Finding the biaxial strain in the (001) plane that gives ZrWO5 (Pm) a target mean nearest-neighbour distance

We look for the biaxial strain in the (001) plane at which ZrWO5 (Pm) has a mean nearest-neighbour distance of 1.8943 Å, within 0.0005 Å, and run PBEsol calculations in VASP 6.6.1 to find it. The data set contains runs at -1, 0, +1 and +2 % only.

At 0 %, the first calculation yields 1.8974 Å. So far the result is too high. Because stretching a crystal usually moves its atoms apart, the next run uses −1 % and obtains 1.8946 Å. The target, 1.8943 Å, is reached within the tolerance, and the search stops.